### Matching a target maximum zone-centre phonon frequency without LO shift within a set of crystals that contain sulfur

Which of 15 crystals that contain sulfur has a maximum zone-centre phonon frequency without LO shift of 138 cm⁻¹, within 7 cm⁻¹? We calculate the maximum zone-centre phonon frequency without LO shift one candidate at a time with PET-OMat-S in UPET 0.3.1. Earlier calculations give the mean nearest-neighbour distance of each candidate, listed below.

```
candidate            mean nearest-neighbour distance (Å)
VSn3S8 (R-3m)                                     2.4886
Na2S (antifluorite)                               2.8440
Zn3PbTe2SeS (Cm)                                  2.5358
NaY2ScS4 (C2/m)                                   2.6974
WSnS4 (Imma)                                      2.4513
Cd2Sn2TeS3 (Pmmm)                                 2.8513
Na6InAuS4 (R-3)                                   2.6376
Zn8Se3S5 (P3m1)                                   2.3799
Cd6Te3SeS2 (P31m)                                 2.6669
Zn2Cd2SeS3 (P3m1)                                 2.4414
Ni6SbS2 (I4mm)                                    2.2960
ZnCu2PbS4 (I-4)                                   2.3509
Sn4Te2SeS (P2/m)                                  3.0348
Na2GePbS4 (C2/m)                                  2.6209
MgHg3S4 (Pm)                                      2.5355
```

Earlier results for crystals that contain sulfur show that those with a larger mean nearest-neighbour distance mostly have a lower maximum zone-centre phonon frequency without LO shift. We use this to guide the choice.

For Na2S, the first candidate, we obtain 190 cm⁻¹.

With the result above the target, the next choice is Sn4Te2SeS, which has a larger mean nearest-neighbour distance of 3.0348 Å. Its result is 142 cm⁻¹.

That meets the target of 138 cm⁻¹, and this crystal is the one we were after.